For ZrHfS4 (P-3m1), we searched for the pressure at which the band gap equals 0.41 eV to within 0.02 eV, using LDA as implemented in PySCF. We did not relax the structures again. They had already been relaxed with PBE+D3(BJ). Only the settings 0, 1, 2 and 4 GPa are accessible in these calculations.

We started at 2 GPa, which gives 0.36 eV. This falls short of the target. A second run, at 0 GPa, is needed to see which way the value moves, and it gives 0.60 eV. Now the target is enclosed by the runs at 0 GPa and 2 GPa, and the next run is placed between them, at 1 GPa. It gives 0.47 eV. None of the settings reaches the target of 0.41 eV within the tolerance. It lies between the results for the neighbours 1 GPa and 2 GPa. Of these, 2 GPa is closer, giving 0.36 eV, and a straight line between the two results reaches the target at about 1.5 GPa.